# Finding the pressure at which MgCu2 (cubic Laves) reaches the wanted Drude plasma energy

The task is to find the pressure giving MgCu2 (cubic Laves) a Drude plasma energy of 7.78 eV, to within 0.01 eV. Runs are done with PBEsol in VASP. Only the settings 0, 3, 6, 9 and 12 GPa are available for runs.

At 12 GPa, the first run gives 7.81 eV. Result of the first run: too high, at the end of the range of settings. The search therefore continues on the one remaining side, with 6 GPa, which gives 7.72 eV. A straight line through the last two runs reaches the target at about 10.0 GPa. The nearest available setting, 9 GPa, gives 7.78 eV. This is close enough to the target, and the search ends after three runs.